**Selecting among crystals that contain oxygen by their band gap**

Which of 13 crystals that contain oxygen has a band gap of 1.4 eV, within 0.1 eV? The band gap was calculated for one candidate at a time with SCAN in VASP 6.6.1. The crystal structures used here had previously been relaxed with PBE+D3(BJ).

Each candidate is listed below together with its known mean atomic mass.

\begin{tabular}{lr}
\hline
candidate & mean atomic mass (u) \\
\hline
VOF3 (Pnc2) & 24.8 \\
As2Te2O (P4/nmm) & 84.2 \\
ZnO (rock salt) & 40.7 \\
ZnO (P6\_3/mmc) & 40.7 \\
ZnO (wurtzite) & 40.7 \\
MgPbO2 (Amm2) & 65.9 \\
CdSnO2 (P4mm) & 65.8 \\
ZnO (P4\_2/mnm) & 40.7 \\
SnPbO2 (P4/nmm) & 89.5 \\
SnO (Cmc2\_1) & 67.4 \\
CuSnO2 (P4mm) & 53.6 \\
VOF3 (P-42\_1m) & 24.8 \\
AgIO4 (I-42m) & 49.8 \\
\hline
\end{tabular}

Earlier results for crystals that contain oxygen show that those with a higher mean atomic mass mostly have a smaller band gap. This tendency guides the choice of the next candidate.

A first calculation on VOF3 (Pnc2) yields 2.4 eV.

The value lies above the target. AgIO4, whose mean atomic mass is higher at 49.8 u, is therefore calculated next and gives 0.3 eV.

The next candidate is ZnO (rock salt), selected for its lower mean atomic mass of 40.7 u, since the previous value was too low. Its result is 1.4 eV.

For ZnO (rock salt), the value of 1.4 eV is close enough to 1.4 eV, and the search is complete.